## Dependence of the volume per atom of ScNi6AsP3 (P-6m2) on strain along [0001] under uniaxial stress

For ScNi6AsP3 (P-6m2), the aim is a volume per atom of 12.016 Å³ within 0.010 Å³, reached by varying the strain along [0001] under uniaxial stress. The runs use PET-OMAD-S in UPET. Runs can be carried out at -2.4, -1.2, 0, +1.2 and +2.4 %, and at no other setting.

The first run, at +1.2 %, gives 12.122 Å³. Physical reasoning fixes the next step. The present value is too high, and stretching a crystal usually gives it more volume, so the search continues with -1.2 %, giving 12.018 Å³. This is within the tolerance, and the search ends after two runs.